**Searching among crystals that contain aluminium for a chosen effective electron mass**

Here, 12 crystals that contain aluminium are candidates for an effective electron mass of 0.085 mₑ, with a tolerance of 0.010 mₑ. Their effective electron masses are calculated singly with PBEsol, run in GPAW, until one fits.

The following table gives the band gap for every candidate, taken from earlier calculations.

```json
[
  {"candidate": "Al3InSb2As2", "structure": "Fmm2", "band gap (eV)": 0.496},
  {"candidate": "Al7InN8", "structure": "P3m1", "band gap (eV)": 1.421},
  {"candidate": "AlInCu2Te4", "structure": "I-4", "band gap (eV)": 0.558},
  {"candidate": "SrAlSnH", "structure": "P3m1", "band gap (eV)": 0.627},
  {"candidate": "Al3Ga2BAs6", "structure": "P31m", "band gap (eV)": 0.608},
  {"candidate": "AlGaIn2Se6", "structure": "Cm", "band gap (eV)": 0.603},
  {"candidate": "Al3In2P4N", "structure": "Cm", "band gap (eV)": 0.618},
  {"candidate": "MgAl2Se2S2", "structure": "I4_1md", "band gap (eV)": 1.726},
  {"candidate": "Al2Ag2SeS3", "structure": "C2", "band gap (eV)": 1.604},
  {"candidate": "CaAl2SnO6", "structure": "R32", "band gap (eV)": 1.157},
  {"candidate": "AlIn4SbP4", "structure": "I-4", "band gap (eV)": 0.797},
  {"candidate": "Al2GaIn2Sb5", "structure": "Cm", "band gap (eV)": 0.409}
]
```

For crystals that contain aluminium, earlier work suggests a general tendency: where the band gap is larger, the effective electron mass is mostly larger as well. The search makes use of this.

The first calculation, for SrAlSnH, yields 0.215 mₑ. The last result lies above the target, which points to a crystal with a smaller band gap. Al2GaIn2Sb5, at 0.409 eV, produces 0.030 mₑ. A linear estimate from the last two results gives a band gap of about 0.474 eV. Al3InSb2As2 is nearest among those left. Its band gap is 0.496 eV, and it gives 0.086 mₑ. This crystal fulfils the requirement, and no further candidates need to be examined.